Aim: among 13 crystals that contain germanium, find one with a band gap of 3.26 eV, within 0.10 eV. Candidates are calculated one by one with r2SCAN in GPAW.

Each candidate's formation energy, taken from earlier calculations:

```
candidate           formation energy (eV/atom)
PtGe2Te2Se (Imm2)                        -0.02
Si2Ge (Imm2)                              0.02
Be2SiGeP4 (I-4)                          -0.40
CoPtSiGe (Pmc2_1)                        -0.43
Ge2SnO6 (C2/c)                           -1.74
Si2Ge3SnC6 (Cm)                           0.23
Si3Ge2Pb3C4 (Cm)                          0.69
Ta3Si4Ge2C5 (Cm)                          0.16
BeCu2GeTe2Se2 (C2)                       -0.32
HfGeO4 (P2_1/c)                          -2.71
SiGeS4 (I-4)                             -0.59
SrAlGe (P-6m2)                           -0.55
GePb2C (R3m)                              0.94
```

Earlier results for crystals that contain germanium show that a higher formation energy mostly goes with a smaller band gap, which guides the choice. First up is GePb2C, at 0.00 eV. The result is too low. Next comes Ge2SnO6, whose formation energy is lower (-1.74 eV/atom). It gives 2.99 eV. To go up, the next choice is HfGeO4, whose formation energy of -2.71 eV/atom is lower. It gives 3.27 eV. The result meets the target of 3.26 eV, which ends the search with this crystal.